Which biaxial strain in the (001) plane puts the density of W2MoSi6 (C2/m) where we want it

At what biaxial strain in the (001) plane does W2MoSi6 (C2/m) reach a density of 8.56 g/cm³, to within 0.01 g/cm³? Calculations with PET-MAD-S 1.6 in UPET can settle this. You can't pick an arbitrary value here. Runs are possible only at -0.75, 0, +0.75 and +1.5 %.

The first run, at 0 %, gives 8.76 g/cm³.

At this point the result is too high. The physics helps here: stretching a crystal usually lowers its density. So +0.75 % is the sensible next step, and it returns 8.66 g/cm³.

Drawing a straight line through the last two points puts the target near +1.50 %. The closest setting I can use is +1.5 %, and it gives 8.56 g/cm³.

The result is within the tolerance around the target, which ends the search after three runs.